## Determination of the pressure that yields a prescribed volume per atom in Lu2GaInSe6 (P-6m2)

For Lu2GaInSe6 (P-6m2), the pressure giving a volume per atom of 26.31 Å³ within 0.10 Å³ is searched for, using PBEsol as implemented in VASP. The settings considered here are restricted to 0, 1.5, 3 and 6 GPa.

The first run, at 1.5 GPa, yields 25.75 Å³. It is known that pressure lowers the volume per atom. With the current value too low, the calculation was therefore repeated at 0 GPa, which yielded 26.34 Å³. With this value, the target of 26.31 Å³ is met within the tolerance, so the search was ended after two runs.